**Locating the biaxial strain in the (100) plane at which Zr2Nb3C2N3 (I4mm) reaches a set density**

We want the biaxial strain in the (100) plane at which Zr2Nb3C2N3 (I4mm) has a density of 7.69 g/cm³, to within 0.03 g/cm³. The runs use PBE in VASP 6.6.1. The available settings are -3, -1.5, 0, +1.5 and +3 %. There are no runs at any other setting.

The first calculation, at 0 %, yields 7.55 g/cm³.

Current value: too low. The physics says that stretching a crystal usually lowers its density, so the next setting is −1.5 %, and it yields 7.69 g/cm³. Inside the tolerance. The search finishes after two runs.